Calculations with PBEsol in the unnamed code are used to search 10 crystals of space group C2 for one with an effective electron mass of 0.34 mₑ, within 0.01 mₑ. Only one candidate is calculated at a time.

The band gap of each candidate is known from earlier calculations and is listed in the table below.

| candidate | band gap (eV) |
|---|---|
| Si3CO8 | 5.832 |
| MnZnAl4Te8 | 0.444 |
| Al2Ag2SeS3 | 1.617 |
| Ge3CO8 | 3.414 |
| Sn3CO8 | 1.105 |
| Cs2Ag2SiGeO6 | 1.537 |
| SiGe2SnO8 | 2.931 |
| ZnAu2SiSe2S2 | 0.617 |
| Hf3GeO8 | 4.610 |
| Li2Al2TeSe3 | 2.538 |

The selection is guided by earlier results for crystals of space group C2, in which a larger band gap mostly accompanies a larger effective electron mass.

1. A first calculation is made for Hf3GeO8, giving 0.71 mₑ.
2. A value above the target calls for a crystal with a smaller band gap. The choice falls on ZnAu2SiSe2S2 (0.617 eV), which yields 0.18 mₑ.
3. Drawing a straight line through the two most recent results places the target near a band gap of 1.822 eV. The candidate closest to this is Al2Ag2SeS3 (1.617 eV), which yields 0.19 mₑ.
4. The value lies below the target. A candidate with a larger band gap is therefore needed, and Ge3CO8, with 3.414 eV, is calculated, giving 0.49 mₑ.
5. A straight-line estimate gives a band gap of approximately 2.516 eV for the target. Of the candidates left, Li2Al2TeSe3 lies nearest, at 2.538 eV, and a value of 0.35 mₑ is found.

Since the target of 0.34 mₑ is met within the tolerance, this crystal is taken as the answer.